Search log for CoNi3Pd2 (Amm2): which biaxial strain in the (001) plane gives a mean nearest-neighbour distance of 2.487 Å, with a tolerance of 0.001 Å? Each point is a PBE calculation in VASP 6.6.1. Of all possible settings, only -3.6, -2.4, -1.2 and 0 % can be used in a run.

The search starts at 0 %, which gives 2.507 Å. With the value too high and the fact that stretching a crystal usually moves its atoms apart, −2.4 % is the next setting to run. It yields 2.494 Å. From the last two runs, a linear estimate gives roughly −3.7 %. The closest setting that can be run is −3.6 %, and it yields 2.487 Å. This meets the tolerance. Search finished.